Dependence of the mean nearest-neighbour distance of ZrSi4GeN8 (R3m) on the biaxial strain in the (11-20) plane

To find the biaxial strain in the (11-20) plane for which the mean nearest-neighbour distance of ZrSi4GeN8 (R3m) is 1.853 Å (within 0.001 Å), I ran a series of SevenNet-l3i5+D3(BJ) calculations in SevenNet. Only -1, 0, +1 and +2 % can be used as settings.

At 0 %, the first calculation yields 1.863 Å.

I found the value to be too high. As stretching a crystal usually moves its atoms apart, the next setting to try was −1 %, and it gave 1.853 Å.

This falls within the tolerance, which ends the search after two runs.